The task is to find, among 13 crystals of two elements, a crystal with a maximum zone-centre phonon frequency without LO shift of 805 cm⁻¹, give or take 20 cm⁻¹. Calculations with PBEsol, carried out in SIESTA, are made for one candidate after another. The volume per atom of every candidate is already known from earlier calculations, as the following table shows.

```
candidate	structure	volume per atom (Å³)
TiZn3	Cu3Au type	14.170
VRu	CsCl type	13.217
VB	Cmcm	8.932
Ni3Au	Cu3Au type	12.149
In2Pd	antifluorite	21.732
NbW	Cmme	16.589
Cu2O	Pn-3m	12.685
YBi2	Cmce	29.622
NbGe3	I4/mmm	17.166
InAs	rock salt	23.006
NbAl3	I4/mmm	15.670
LiPd	WC type	13.474
InRh	CsCl type	16.464
```

For crystals of two elements, earlier results suggest that the volume per atom and the maximum zone-centre phonon frequency without LO shift tend to move in opposite directions: a larger volume per atom mostly comes with a lower maximum zone-centre phonon frequency without LO shift. This guides the choice of candidates. For the first candidate, NbGe3, the maximum zone-centre phonon frequency without LO shift is found to be 195 cm⁻¹. Since the value lies below the target, we turn to a crystal with a smaller volume per atom, namely Ni3Au with 12.149 Å³, and obtain 232 cm⁻¹. Because the last value is too low, the next candidate should have a smaller volume per atom. VB, at 8.932 Å³, is chosen and yields 792 cm⁻¹. Because this result meets the target of 805 cm⁻¹ within the tolerance, this crystal is the one the search was after.